**Which pressure gives Hf (hcp) the elastic constant C11 I wanted**

I searched for the pressure at which the elastic constant C11 of Hf (hcp) comes to 202.74 GPa, with a tolerance of 1.00 GPa, running PBEsol in VASP 6.6.1. I can only run the calculations at 0, 1.5, 3, 4.5 and 6 GPa, so the answer has to come from one of those settings.

First I tried 0 GPa. That gives 189.41 GPa.

A run at one limit of the range gave a value that is too low. The search can only move inward from there. Next comes 3 GPa, with a result of 203.18 GPa.

That falls inside the tolerance, and the search took two runs in total.